Among 11 gallium vacancies, a crystal with a defect formation energy of 3.855 eV ± 0.300 eV is sought. Candidates are calculated one after another using VASP at the PBEsol level. For each candidate, the outward shift of the neighbours has been obtained in earlier calculations. These values are listed here.

```
candidate	crystal structure	defect	mean outward shift of neighbours (Å)
Al2Ga2PN3	P3m1	Ga vacancy (4-fold site), cell of 31 atoms	0.1
AlGaIn2N4	I-4	Ga vacancy, cell of 31 atoms	0.2
LaGa2	P6/mmm	Ga vacancy, cell of 23 atoms	-0.1
ScGaN2	R-3m	Ga vacancy, cell of 27 atoms	0.1
GaInAsP	R3m	Ga vacancy, cell of 27 atoms	-0.6
Na2AlGaO4	Pc	Ga vacancy, cell of 31 atoms	0.2
Ga2AsP	R3m	Ga vacancy (next to 1 As and 3 P), cell of 27 atoms	-0.2
Sc3AlGaN5	I4mm	Ga vacancy, cell of 49 atoms	0.2
Al3GaO6	R3	Ga vacancy, cell of 39 atoms	0.1
GaRu3	P6_3/mmc	Ga vacancy, cell of 23 atoms	-0.1
Sc2GaN3	P3m1	Ga vacancy (site 1 of 2), cell of 35 atoms	0.5
```

The choice of candidates is guided by earlier results for gallium vacancies, in which a larger outward shift of the neighbours mostly goes with a higher defect formation energy. Starting with the Ga vacancy in AlGaIn2N4, a value of 7.733 eV was obtained. Since the value was above the target, the Ga vacancy in Ga2AsP was tried next, with a smaller outward shift of the neighbours of -0.2 Å. The result was 3.963 eV. This crystal reproduces 3.855 eV within the tolerance and is therefore the one that was looked for.